I want to find which of the 11 crystals that contain iridium reaches a density of states near the Fermi level of 0.40 states/eV per atom, within 0.03 states/eV per atom. To answer this I calculate one candidate at a time with PBE in VASP. I did not relax the structures in this step. They had been relaxed with PBEsol beforehand.

For each candidate I already have the mean atomic mass:

```
candidate    structure  mean atomic mass (u)
Pd2IrRuGe2       P-6m2                   109
Sr2IrS2O2       I4/mmm                    66
AlInIr4B4         C2/m                    95
TiIrO4            Cmmm                    51
IrRu             P-3m1                   147
Ag3Ir3Sb2         P4mm                   143
ScIr3       Cu3Au type                   155
IrRu              P3m1                   147
IrO2            rutile                    75
IrSi              Pnma                   110
Co2RhIr           R-3m                   103
```

Among crystals that contain iridium, a higher mean atomic mass has mostly gone with a higher density of states near the Fermi level in earlier results, so I chose the next candidate on that basis.

First run: Co2RhIr, giving 1.44 states/eV per atom. The value lies above the target, which points to a lower mean atomic mass. The next candidate is TiIrO4, with 51 u, and it yields 0.38 states/eV per atom. This is the crystal I was looking for, so the search ends here.